Which thickness of a film with (010) faces puts the ionisation energy of Ga4Sb2AsP (Cm) at 4.89 eV, allowing 0.01 eV either way? Runs with PBEsol in VASP provide the answer. Runs were possible at a fixed set of values, namely 4.1, 6.2, 8.3 and 10.3 Å.

The search begins at 10.3 Å, which gives 4.79 eV. The first run sat at one end of the range of settings, and its result came out too low. That leaves settings on one side only. The next run, at 6.2 Å, gives 4.89 eV. That is within the tolerance, so the search ends here.